Which strain along [0001] under uniaxial stress gives GaAlP2 (P3m1) a minimum direct gap of 1.45 eV, to within 0.01 eV? This is determined by calculations with PBE in FLEUR. No settings other than -1.6, -0.8, 0, +0.8 and +1.6 % can be run.

The first run, at 0 %, gives 1.55 eV. Too high. To find the direction, a second run follows at +1.6 %, giving 1.58 eV.

That moved away from the target. The next run is on the other side, at -0.8 %, and gives 1.50 eV. From the last two runs, a linear estimate gives roughly -2.30 %. The closest setting that can be used is -1.6 %. It yields 1.46 eV. That meets the target of 1.45 eV. Search complete.